Among 11 crystals that contain manganese, we look for one with a formation energy of -2.10 eV/atom within 0.09 eV/atom, calculating candidates one at a time with PBEsol in Quantum ESPRESSO 7.5.

Previously calculated mean nearest-neighbour distances of the candidates are given in the table below.

```
candidate    structure  mean nearest-neighbour distance (Å)
TiV3Mn8          P-4m2                                 2.42
MnSi             P2_13                                 2.26
Mn3NiP          P4/mmm                                 2.24
MnCoNiPt          Pmmm                                 2.54
Mn3Co3Ni2N2       Pmmm                                 1.99
BaSrMn2O6        P-6m2                                 2.07
Li2MnF6       P4_2/mnm                                 1.86
MgMn4O8           R-3m                                 1.92
MnFePd6         P4/mmm                                 2.70
Mn2FeCoNi12     I4/mmm                                 2.45
MnFeCo3Ni3       P-4m2                                 2.45
```

For crystals that contain manganese, earlier results indicate that the formation energy is mostly higher where the mean nearest-neighbour distance is larger. This guides the choice. For the first candidate, MnFeCo3Ni3, the formation energy is -0.01 eV/atom. This is too high, so a crystal with a smaller mean nearest-neighbour distance follows: Li2MnF6 (1.86 Å), which gives -2.69 eV/atom. A straight line through the last two results puts the target at a mean nearest-neighbour distance of about 1.99 Å. Of those left, Mn3Co3Ni2N2 (1.99 Å) comes nearest and gives -0.14 eV/atom. The straight line through the last two results reaches the target near a mean nearest-neighbour distance of 1.89 Å. The nearest candidate left is MgMn4O8 (1.92 Å), with -1.87 eV/atom. After four runs, the search (target: -2.10 eV/atom) ended without a match. The results and the guiding rule point to a mean nearest-neighbour distance between 1.86 Å and 1.92 Å, yet no remaining candidate lies in that interval. The closest result was -1.87 eV/atom, for MgMn4O8.